# Identification of a crystal with a given mean nearest-neighbour distance from among crystals that contain lithium

Using MACE-MPA-0 in MACE 0.3.16, the mean nearest-neighbour distance is calculated for one candidate after another, in order to find which of 11 crystals that contain lithium reaches 2.8976 Å within 0.0300 Å.

The following table gives the mean atomic mass of all candidates, as known beforehand.

| candidate | mean atomic mass (u) |
|---|---|
| LiIn (R-3m) | 60.88 |
| CaLi2SiO4 (I-42m) | 18.25 |
| Li2ZrF6 (P-31m) | 24.34 |
| LiTlSnAs2 (P-4m2) | 95.97 |
| LiNbO3 (P4/mbm) | 29.57 |
| Li2FeP2S6 (P312) | 29.46 |
| Li4AlAgPd2 (R-3m) | 46.93 |
| NaLiY2Se4 (C2/m) | 65.45 |
| Li4InAg3S4 (P-43m) | 49.54 |
| LiNbO3 (cubic perovskite) | 29.57 |
| NaLiIn2O2 (P4/mmm) | 48.59 |

The choice is guided by earlier results for crystals that contain lithium: where the mean atomic mass is higher, the mean nearest-neighbour distance is mostly larger as well.

1. The first candidate is Li2ZrF6, whose mean nearest-neighbour distance comes out as 2.0570 Å.
2. Since the value is too low, a candidate with a higher mean atomic mass is chosen, namely NaLiY2Se4 (65.45 u). The calculation gives 2.8937 Å.

The search is thus complete: this crystal meets the requirement within the tolerance.